**Pressure as a route to a target band gap in SiH5CBrN2Cl2 (Pmm2)**

The pressure is varied until the band gap of SiH5CBrN2Cl2 (Pmm2) comes to 1.04 eV, within 0.02 eV. The runs use rev-vdW-DF2 in VASP. A run can be set up at 0, 0.5, 1, 1.5 and 2 GPa, but not at any other setting.

The first setting is 0 GPa, and it gives 1.27 eV. The first run used a setting at one end of the range, and its result was too high. Only settings on one side of it remain. The next run uses 0.5 GPa and gives 1.17 eV. A linear estimate from the last two runs points to about 1.15 GPa. The closest setting on offer is 1 GPa. It gives 1.07 eV. The value moved toward the target without reaching it. The next run is further along, at 1.5 GPa, and gives 0.98 eV. The search ends without a match. Between 1 GPa and 1.5 GPa, two adjacent settings, the result passes 1.04 eV, yet neither lands within the tolerance. 1 GPa comes closest, giving 1.07 eV. Interpolating linearly between them gives a setting of about 1.17 GPa.